**Screening crystals that contain titanium for a target formation energy**

Which of 13 crystals that contain titanium has a formation energy of -1.098 eV/atom, to within 0.100 eV/atom? Each candidate is calculated in turn with r2SCAN in the unnamed plane-wave code.

Previously calculated values of the mean nearest-neighbour distance are as follows for each candidate.

| candidate | structure | mean nearest-neighbour distance (Å) |
|---|---|---|
| ZrTi3N4 | P-6m2 | 2.155 |
| Ba3ZrTi2O9 | Cmm2 | 2.112 |
| ZrTiSi2 | Pmn2_1 | 2.534 |
| TiTaC2 | P-4m2 | 2.064 |
| Ti6GaSiB | P-6 | 2.494 |
| TiTa8NbMo2 | P-1 | 2.764 |
| Ti6GaPb | P-6m2 | 2.878 |
| ZrTiO4 | P4/mmm | 2.126 |
| TiVMo2N4 | P3m1 | 2.114 |
| PbTiO3 | P4mm | 1.982 |
| Ti3C2N | I4/mmm | 2.138 |
| Ti2SnPb3O9 | Cm | 2.022 |
| TiMo | CsCl type | 2.731 |

For crystals that contain titanium, previous results suggest that the formation energy is mostly higher when the mean nearest-neighbour distance is larger, and the candidates are chosen with this in mind.

PbTiO3 is tried first and gives -2.558 eV/atom.

The result falls short of the target, so a crystal with a larger mean nearest-neighbour distance is needed. Ti6GaSiB, with 2.494 Å, gives -0.600 eV/atom.

This is too high, so a crystal with a smaller mean nearest-neighbour distance is tried next: ZrTi3N4, whose mean nearest-neighbour distance is 2.155 Å. It gives -1.793 eV/atom.

Search closed after three runs. On the evidence gathered, the wanted mean nearest-neighbour distance should lie between 2.155 Å and 2.494 Å. None of the candidates not yet calculated falls in that window. Of those calculated, Ti6GaSiB came nearest, at -0.600 eV/atom.